Finding a crystal of chosen minimum direct gap among crystals that contain indium

Target: a minimum direct gap of 1.001 eV, within 0.020 eV, among 14 crystals that contain indium. Each candidate is calculated in turn using PBE+D3 in GPAW 26.7.0. Before the calculations, the structures were relaxed using PBE+D3(BJ).

Each candidate's mean atomic mass is known in advance:

```
candidate    structure  mean atomic mass (u)
In2SeS              Cm                 85.17
InTe               R3m                121.21
In2SeS           P-6m2                 85.17
GaInSeS            R3m                 73.89
InS                R3m                 73.44
In4Se3S           P3m1                 91.03
In6Se5S             Cm                 92.99
GaInSe2          P-3m1                 85.62
GaInS2             R3m                 62.17
Al2GaInSe6          Cm                 71.23
Ga4In4Se5S3       P3m1                 76.83
In2BrClO2         Pmm2                 62.83
GaInS2           P-3m1                 62.17
GaInS2           P-6m2                 62.17
```

The choice is guided by earlier results for crystals that contain indium: where the mean atomic mass is higher, the minimum direct gap is mostly smaller.

Candidate one is In6Se5S: 0.386 eV. Below target. Next is GaInSeS, whose mean atomic mass is lower, at 73.89 u. It returns 0.582 eV. As the value is below the target, GaInS2 (P-3m1) is chosen next for its lower mean atomic mass of 62.17 u. It yields 1.004 eV. That matches the target of 1.001 eV within the tolerance, so this is the crystal looked for, found after three runs.